Target: a mean nearest-neighbour distance of 2.2613 Å ± 0.0005 Å for MoP2 (Cmc2_1). Parameter varied: shear strain between [100] and [010]. Method: PET-MAD-S 1.6, UPET. The protocol allows calculations at 0, +1.5, +3 and +4.5 % and at no intermediate or further settings.

Starting at 0 %, the calculation yields 2.2721 Å. The first run used an end setting of the range and its result was too high, so only settings on one side remain. The next is +1.5 %, which gives 2.2684 Å.

Estimate (straight line through the last two runs): about +4.4 %. Next run at +4.5 %, nearest available. Result: 2.2614 Å. The result agrees with the target of 2.2613 Å to within the tolerance, so the search is complete after three runs.